The aim is to find the pressure at which the volume per atom of MgZnGeSnO6 (R3) reaches 10.40 Å³, within 0.02 Å³. This is determined from PBEsol calculations in VASP. Only the following settings can be computed: 0, 2, 4 and 6 GPa.

The first run, at 0 GPa, gives 10.65 Å³. The last result is too high. Given that pressure lowers the volume per atom, the search moves to 4 GPa. This setting yields 10.40 Å³. With this result the target of 10.40 Å³ is met within the tolerance, after two runs in total.